The aim is to find, among 11 crystals with the cubic perovskite structure, one with a longitudinal speed of sound of 7.992 km/s (tolerance 0.200 km/s). Each candidate is calculated in turn with MACE-MPA-0+D3(BJ) in MACE 0.3.16. Each candidate with its known mean atomic mass:

```
candidate  mean atomic mass (u)
SrZrO3                    45.37
PbZrO3                    69.28
BaTiO3                    46.64
CaZrO3                    35.86
SrTiO3                    36.70
LaGaO3                    51.33
SrSnO3                    50.87
CsZnCl3                   60.93
RbPbI3                   134.67
GaBiO3                    65.34
MgTiO3                    24.03
```

For crystals with the cubic perovskite structure, earlier results mostly pair a higher mean atomic mass with a lower longitudinal speed of sound, and this guides the search.

The search begins with MgTiO3, at 8.723 km/s. Too high. Next is CaZrO3, with the higher mean atomic mass of 35.86 u, giving 8.117 km/s. This lies close enough to the target of 7.992 km/s, which makes this crystal the answer.